In this exercise, we look for the pressure at which Al3B5N8 (Pmm2) has a density of 2.54 g/cm³, to within 0.01 g/cm³. The calculations use rev-vdW-DF2 in VASP 6.6.1. The available runs cover 0, 0.5, 1 and 2 GPa, and no other settings.

The calculation at 0 GPa comes out at 2.50 g/cm³. The current value is too low. We know that pressure raises the density. That points to 0.5 GPa as the next setting, and it gives 2.54 g/cm³. The result is within the tolerance, and the search is finished after two runs.